At which biaxial strain in the (010) plane does the strain normal to the plane of Ba2LaNbO6 (C2/m) hit -0.639 %, within 0.100 %? We find out by running PBEsol calculations in VASP. Keep in mind that the calculations can only be done at -1.5, -0.75, +0.75 and +1.5 %.

Starting point: -1.5 %, which gives 1.384 %.

So far the result is too high. We know that a crystal that is stretched in a plane usually gets thinner across it, so that points to +0.75 % as the next setting. It gives -0.680 %.

That is inside the tolerance, so the search stops here after two runs.